## Searching among crystals that contain hydrogen for a chosen entropy at 298 K

The aim is to find which of 10 crystals that contain hydrogen has an entropy at 298 K of 25.42 J/(K·mol of atoms), within 0.60 J/(K·mol of atoms). The entropy at 298 K is calculated with PBEsol in VASP, one candidate at a time. The table below gives the known mean atomic mass of every candidate.

| candidate | structure | mean atomic mass (u) |
|---|---|---|
| Ti3NbH8 | Pm-3m | 20 |
| BaSr2Al3Si3H3 | R3 | 40 |
| BaGaSiH | P3m1 | 59 |
| CaGaSiH | P3m1 | 35 |
| Zr3TiH8 | I4/mmm | 27 |
| BaSr2Al3Ge3H3 | R3 | 51 |
| SrHCl | P4/nmm | 41 |
| ZrH2 | I4/mmm | 31 |
| SrGaSiH | P3m1 | 47 |
| Ba2SrAl3Ge3H3 | R3 | 55 |

Previous work on crystals that contain hydrogen indicates that a higher mean atomic mass usually accompanies a higher entropy at 298 K. This relation helps decide which candidate to try next.

The first candidate is BaSr2Al3Ge3H3, and its entropy at 298 K comes out as 26.10 J/(K·mol of atoms). The value is above the target. The next candidate therefore has a lower mean atomic mass: SrGaSiH, at 47 u, gives 25.28 J/(K·mol of atoms). This crystal is therefore the one that was looked for, and the search ends here.